**Determination of the biaxial strain in the (0001) plane that gives TiSiC2 (R3m) the required minimum direct gap**

The aim is to find the biaxial strain in the (0001) plane at which the minimum direct gap of TiSiC2 (R3m) reaches 1.387 eV, within 0.005 eV. This is determined by calculations with WC in Quantum ESPRESSO 7.5. The crystal structures used in these calculations had previously been relaxed with PBEsol. Runs can be carried out at -2, -1, 0, +1 and +2 % only.

The first run, at +2 %, gives 1.415 eV.

At the extreme setting used first, the computed value is too high. The remaining settings lie on a single side, and 0 % is taken next. It gives 1.357 eV.

The straight line through the two latest results crosses the target at about +1.0 %. Accordingly, the next run is made at +1 %, the closest available setting. It gives 1.386 eV.

The result matches the target within the tolerance, and the workflow stops after three runs.